The task is to find the share of Zn replaced by Cu that gives Zn4Te2SeS (Amm2) a maximum gap near the Fermi level of 0.74 eV. The result may differ from the target by 0.04 eV. Each run uses PBE in VASP. The only settings that can be computed are 0, 6.25, 12.5 and 25 %.

The first setting tried is 25 %. The calculation gives 0.38 eV. The first run was made at a setting at one end of the range, and its value was too low, so only settings on one side remain. The next run therefore uses 12.5 %, which gives 0.50 eV. The value moved toward the target without reaching it. The search continues in the same direction at 6.25 %. It yields 0.61 eV. The last step moved toward the target but fell short. So the next setting is 0 %, further along. The result is 0.83 eV. The search ends without a match. The target 0.74 eV falls between the results of the neighbouring settings 0 % and 6.25 %. Neither lies within the tolerance. The best of the two is 0 %, at 0.83 eV. Interpolating linearly, the target would be reached near 2.6 %.